Selecting from crystals that contain lead by band gap

Of 12 crystals that contain lead, which reaches a band gap of 2.56 eV (tolerance 0.10 eV)? Each candidate is calculated in turn with G0W0@PBE in VASP. Geometries come from an earlier relaxation with r2SCAN.

Candidates with their known mean atomic mass:

```
candidate                   mean atomic mass (u)
PbS (rock salt)                           119.63
ZrHfPb2O6 (Fm-3m)                          78.01
BaZr2PbO6 (Cm)                             62.30
CsPbBr3 (cubic perovskite)                115.96
NaHfNbPbO6 (F-43m)                         59.76
CsPbBrCl2 (P4/mmm)                         98.18
Cs2PbCl6 (Fm-3m)                           76.19
Rb2PbCl6 (Fm-3m)                           65.65
ScNbPb2O6 (P4/mmm)                         64.83
ZrHfPb2O6 (P4/mmm)                         78.01
HgPbTe2 (P3m1)                            165.75
Pb2TeSe (P4/mmm)                          155.24
```

For crystals that contain lead, mean atomic mass and band gap have mostly moved in opposite directions in earlier results: a higher mean atomic mass, a smaller band gap. Candidates are picked accordingly.

Run 1: NaHfNbPbO6. Result 3.49 eV. Since the value is above the target, ZrHfPb2O6 (Fm-3m) follows, with its higher mean atomic mass of 78.01 u. It gives 2.50 eV. This crystal is the one sought. Search complete.